**Finding a target band gap among crystals that contain tin**

This search goes through 13 crystals that contain tin, calculating the band gap of each in turn with SCAN in GPAW 26.7.0, until one reaches 0.843 eV within 0.090 eV. All crystal structures had been relaxed with PBE+D3(BJ) before these calculations. For guidance, the known mean atomic mass of each candidate appears in the following table.

| candidate | structure | mean atomic mass (u) |
|---|---|---|
| ZnSnO2 | P4mm | 54.0 |
| ZrSnO4 | P-3m1 | 45.7 |
| Pt2Sn2SeS7 | P3m1 | 77.6 |
| ZrSnSe2S2 | Pm | 72.0 |
| TiSnSe2S2 | P3m1 | 64.8 |
| CdSnO2 | P4mm | 65.8 |
| HfSnTe2Se2 | Pm | 118.4 |
| HfSnTeSe3 | Cm | 110.3 |
| ReSnSeS3 | P3m1 | 80.0 |
| Sn3SeS5 | P3m1 | 66.2 |
| SnO2 | CdI2 type | 50.2 |
| HfSnSe2S2 | Pm | 86.5 |
| SnTeS | R3m | 92.8 |

For crystals that contain tin, a higher mean atomic mass has mostly gone with a smaller band gap in earlier results. The choice is guided by that.

Starting with SnO2 gives 2.260 eV.

Above target, so the search moves to a higher mean atomic mass: HfSnSe2S2 at 86.5 u gives 0.000 eV.

Linear estimate: a mean atomic mass near 73.0 u. The closest remaining candidate is ZrSnSe2S2 at 72.0 u, which yields 0.000 eV.

Below target, so the search moves to a lower mean atomic mass: ZnSnO2 at 54.0 u gives 1.697 eV.

From the last two results, a straight line points to a mean atomic mass near 63.1 u. Running TiSnSe2S2, at 64.8 u, gives 0.250 eV.

Between 54.0 u and 64.8 u is where the mean atomic mass of the wanted crystal should lie, judging by the results so far and the rule used for the search. No untried candidate lies in that range, so the search ends without a result. The closest value, 0.250 eV, belongs to TiSnSe2S2.